I search 13 sheets that contain gallium for a minimum direct gap of 1.893 eV ± 0.060 eV, calculating one candidate after another with PBE+D3(BJ) in GPAW 26.7.0.

I start from the mean nearest-neighbour distances of the candidates, which earlier calculations provide:

| candidate | form | mean nearest-neighbour distance (Å) |
|---|---|---|
| GaN | single layer | 1.8849 |
| Ga3SeS2 | 2 layers | 2.3811 |
| GaSbSe2S | parallel, Se over S | 2.6246 |
| GaInTe2 | parallel, Te over Ga | 2.6905 |
| Ga2In4TeSe5 | 2 layers | 2.5978 |
| GaTeCl | single layer | 2.3619 |
| Ta2GaBiSe8 | single layer | 2.5445 |
| GaSe | parallel, Se over a hollow | 2.4682 |
| Ga3InSe2S2 | 2 layers | 2.4207 |
| Ga5InSe6 | 2 layers | 2.4871 |
| AlGaIn2Te2Se2 | single layer | 2.5831 |
| Ga2Te2ICl | 4 layers | 2.4847 |
| Ga2SeS | turned 180°, Se over S | 2.4191 |

Within sheets that contain gallium, earlier results link a larger mean nearest-neighbour distance to a smaller minimum direct gap in most cases. I let this steer the search. The search begins with GaSe, with a minimum direct gap of 1.553 eV. That is too low, so I turn to a crystal with a smaller mean nearest-neighbour distance: GaTeCl, at 2.3619 Å. It gives 2.463 eV. A linear estimate places the target at about 2.4285 Å in mean nearest-neighbour distance. Among the remaining crystals, Ga3InSe2S2 (2.4207 Å) is nearest. Its result is 1.631 eV. Drawing a straight line through the last two points, I expect the target at a mean nearest-neighbour distance of roughly 2.4022 Å. I pick Ga2SeS (2.4191 Å) and get 1.872 eV. This is the crystal I was looking for, so the search ends here.